Calculations with r2SCAN in the unnamed code are made, candidate by candidate, to find which of 11 crystals that contain yttrium reaches a band gap of 1.494 eV within 0.100 eV. Each candidate is listed below with its known mean atomic mass.

```
candidate   structure  mean atomic mass (u)
YTaO4            Pmma                  55.6
YPt6B2         P6/mmm                 142.3
YSc3InN5          R3m                  40.9
YTa3O9           Pnma                  59.7
LuYZr2O7         Imma                  50.8
Y5ScAs3Te3         Cm                  91.4
Y2Ti2O7         Fd-3m                  35.0
Y6MgAg          P-6m2                  83.2
YScTa2O8           C2                  52.0
BaYSe2F        P4/mmm                  80.6
YAlIn2N4         Pmm2                  50.2
```

The choice is guided by earlier results for crystals that contain yttrium, in which a higher mean atomic mass mostly came with a smaller band gap.

Calculation of the first candidate, Y6MgAg, yields 0.000 eV.

With the result too low, YTaO4 is calculated next, as its mean atomic mass of 55.6 u is lower. The value obtained is 1.487 eV.

This result is close enough to 1.494 eV, and the crystal is taken as the one sought. In total, two runs were made.